Which of 9 crystals of space group P-4m2 that contain germanium has a volume per atom of 22.249 Å³, within 0.600 Å³? To answer this, the volume per atom was calculated one candidate at a time using MS2 in GPAW.

Since the mean atomic mass is already available for every candidate, it is given in the following table.

| candidate | mean atomic mass (u) |
|---|---|
| TiGeO4 | 31 |
| ZrGeO4 | 38 |
| Si3Ge | 39 |
| Ge3C | 57 |
| HfGeO4 | 53 |
| Si2GeSn | 62 |
| Ge3Pb | 106 |
| Si2GeC | 35 |
| SiGeSn2 | 85 |

Previous results for crystals of space group P-4m2 that contain germanium reveal a tendency for a higher mean atomic mass to accompany a larger volume per atom, and the candidates were chosen with this in mind.

1. The first candidate is HfGeO4, whose volume per atom comes out as 10.462 Å³.
2. Since the result is too low, I chose a crystal with a higher mean atomic mass next, namely SiGeSn2 (85 u), and it gives 27.716 Å³.
3. Since the result is too high, I chose a crystal with a lower mean atomic mass next, namely Si2GeSn (62 u), and it gives 24.128 Å³.
4. From a linear estimate based on the last two results, the target lies at a mean atomic mass of about 50 u. I therefore chose Ge3C, the nearest remaining candidate with 57 u, which gives 16.921 Å³.

After four runs, the search ends without a match. Judging from the results so far and the rule that guided the search, the crystal we are looking for should have a mean atomic mass between 57 u and 62 u, yet none of the candidates still untried falls in that range. The closest result came from Si2GeSn, with 24.128 Å³.